### Finding the strain along [001] under uniaxial stress that gives AlIn2Cu3O6 (C2/m) its target mean nearest-neighbour distance

The question for AlIn2Cu3O6 (C2/m) is at which strain along [001] under uniaxial stress its mean nearest-neighbour distance reaches 1.9022 Å, within 0.0007 Å. We answer it with PET-MAD-S 1.6 calculations in UPET 0.3.1. The settings available for runs are 0, +1.5, +3 and +4.5 %, and only those.

We start at 0 % and get 1.8983 Å.
So far the result is too low. We know that stretching a crystal usually moves its atoms apart, so that points to +3 % as the next setting. It gives 1.9063 Å.
The straight line through the two most recent runs hits the target around +1.5 %. At +1.5 %, the nearest available setting, we get 1.9020 Å.
That result is within the tolerance, which wraps up the search after three runs.